I sought the strain along [001] under uniaxial stress at which the volume per atom of Ge5Sn (I-4m2) comes to 24.54 Å³ with a tolerance of 0.01 Å³, running LDA calculations in VASP 6.6.1 at several settings. Calculations are available only at the following settings: -0.75, 0, +0.75 and +1.5 %.

The first run, at 0 %, gives 24.43 Å³. It is known that stretching a crystal usually gives it more volume. With the current value too low, this points me towards +1.5 %, where the result is 24.58 Å³. Drawing a straight line through the two most recent points, I expect the target at about +1.10 %. The nearest setting I can use is +0.75 %, giving 24.51 Å³. No setting meets the tolerance. The target of 24.54 Å³ lies between the results for +0.75 % and +1.5 %, two neighbouring settings, but neither comes close enough. The nearer of the two is +0.75 %, with 24.51 Å³, and a straight line between the two results reaches the target at about +1.07 %.

The following table gathers the runs described above in the order in which they were made.

```
strain (%)	volume per atom (Å³)
0	24.43
1.5	24.58
0.75	24.51
```